Which of the films with (110) faces has the ionisation energy we are after

Here is the search for an ionisation energy of 6.36 eV, within 0.08 eV, among 13 films with (110) faces. Each candidate was calculated in turn with HSE06 in VASP. These calculations start from structures that had already been relaxed with r2SCAN.

I have listed the band gap for every candidate below, as known from earlier calculations.

\begin{tabular}{lrrr}
\hline
candidate & crystal structure & film & band gap (eV) \\
\hline
GaSb(110) & zinc blende & 13.0 Å & 1.1 \\
CuI(110) & zinc blende & 10.5 Å & 2.9 \\
HgTe(110) & zinc blende & 11.5 Å & 1.0 \\
ZnSnAs2(110) & I-42d & 10.3 Å & 0.9 \\
InN(110) & zinc blende & 14.1 Å & 0.9 \\
CsNa2Bi(110) & Heusler & 11.5 Å & 0.5 \\
In2SbAs(110) & I-42d & 8.9 Å & 1.4 \\
Mg2C(110) & antifluorite & 15.3 Å & 1.3 \\
NaI(110) & rock salt & 11.3 Å & 4.2 \\
CsCl(110) & CsCl type & 14.1 Å & 5.4 \\
TiRhAs(110) & half-Heusler & 8.2 Å & 0.6 \\
LaBiTe2O(110) & P4/nmm & 8.5 Å & 0.9 \\
V2Zn2O7(110) & C2/m & 5.0 Å & 4.0 \\
\hline
\end{tabular}

Among films with (110) faces, a larger band gap has mostly gone with a higher ionisation energy in earlier results. That steered which candidate I picked next.

1. Starting with TiRhAs(110), I got an ionisation energy of 4.38 eV.
2. To bring the value up, I chose CuI(110), with a larger band gap of 2.9 eV, and it gave 5.60 eV.
3. Going by a straight line through the last two results, a band gap of about 4.3 eV should hit the target. That made NaI(110), with 4.2 eV, the next choice, and it gave 6.30 eV.

That matches the target of 6.36 eV, so the search among the crystals ended here after three runs.